A crystal with a chosen effective electron mass, picked from crystals of four elements

Search over 12 crystals of four elements for an effective electron mass of 0.091 mₑ, within 0.020 mₑ. Method: PBEsol. Program: the unnamed code. One candidate per run.

The minimum direct gap of each candidate is known from earlier calculations. The table lists them.

| candidate | minimum direct gap (eV) |
|---|---|
| Th2PIO2 (P4mm) | 0.362 |
| InAg2BS4 (I-4) | 1.251 |
| LiRePb2O6 (Fm-3m) | 1.508 |
| Al4HgAs4Se (R3m) | 1.008 |
| Mg2Zn3SeS4 (R3m) | 1.665 |
| Sc2CuAgS4 (I-4) | 1.576 |
| RbSeCF3 (P2_1/c) | 3.681 |
| Hf3SnPb2O9 (P-3m1) | 2.111 |
| Al4GaIn7N12 (P3m1) | 0.466 |
| Al2In2SbAs3 (Pm) | 0.365 |
| CaInAgSe3 (Cm) | 0.384 |
| YGaInN3 (P3m1) | 1.407 |

Trend for crystals of four elements: larger minimum direct gap, mostly larger effective electron mass. Used to guide the search.

1. The first candidate is Al2In2SbAs3. Its effective electron mass is 0.038 mₑ.
2. Below the target. A larger minimum direct gap is needed, so Al4GaIn7N12 comes next, with 0.466 eV. Its result is 0.080 mₑ.

This is the one that was looked for, with the target of 0.091 mₑ met.